The question: at which biaxial strain in the (0001) plane does the volume per atom of InBP2 (R3m) reach 17.568 Å³, within 0.050 Å³? Calculations with PBEsol in VASP answer it. Only the settings -1.2, 0, +1.2 and +2.4 % are open to us.

The starting point is 0 %. There the value is 17.864 Å³. At this point the value is too high. A known fact helps here: stretching a crystal usually gives it more volume. It points the search toward -1.2 %. The value for -1.2 % is 17.555 Å³. The result is close enough to 17.568 Å³. The search is complete after two runs. To hit exactly 17.568 Å³, interpolation suggests a setting of about -1.15 %.